This section determines the strain along [110] under uniaxial stress at which the electronic permittivity of CuBSe2 (I-42d) reaches 8.880, within 0.006. The question is answered by calculations with r2SCAN in the unnamed plane-wave code. For this purpose, computations are limited to the values -3, -1.5, 0, +1.5 and +3 %.

The search begins at 0 %, where the result is 8.838. The result lies below the target. Since one run alone does not show which way to go, a further calculation follows at +3 %. It yields 8.807.

A straight line fitted to the last two values meets the target at approximately -4.1 %. The run at -3 %, the setting closest to this estimate, returns 8.928. As the target falls between the results for -3 % and 0 %, the next calculation is performed at -1.5 %, an intermediate setting. It returns 8.880. This agrees with the target within the tolerance, so no further calculation is required.